Finding the biaxial strain in the (001) plane at which Zr5Hf5Pt6 (Amm2) reaches a target volume per atom

Calculations with r2SCAN in VASP were used to determine the biaxial strain in the (001) plane at which Zr5Hf5Pt6 (Amm2) attains a volume per atom of 19.784 Å³, within 0.020 Å³. Within this study, runs can be made at 0, +0.5, +1 and +1.5 % and at no other setting.

At 0 %, the initial calculation yields 19.473 Å³. At this stage the result was too low. It is known that stretching a crystal usually gives it more volume, so +1 % was chosen next, giving 19.682 Å³. A straight line through the last two runs reaches the target at about +1.49 %. The nearest available setting, +1.5 %, gives 19.785 Å³. The result agrees with the target of 19.784 Å³ within the tolerance, so the search stopped here.